This section looks for the biaxial strain in the (001) plane at which the density of Fe6Co (C2/m) is 8.20 g/cm³, within 0.01 g/cm³. All runs use PBE in VASP 6.6.1. Calculations can be carried out only at the following settings: -0.8, 0, +0.8 and +1.6 %.

The first run, at +1.6 %, gives 7.95 g/cm³.

At this stage the value is too low. Given that stretching a crystal usually lowers its density, +0.8 % is the setting to try next, and it gives 8.04 g/cm³.

A straight line through the last two runs reaches the target at about -0.62 %. The nearest available setting is -0.8 %, which gives 8.21 g/cm³.

The search is complete, since this value is within the tolerance.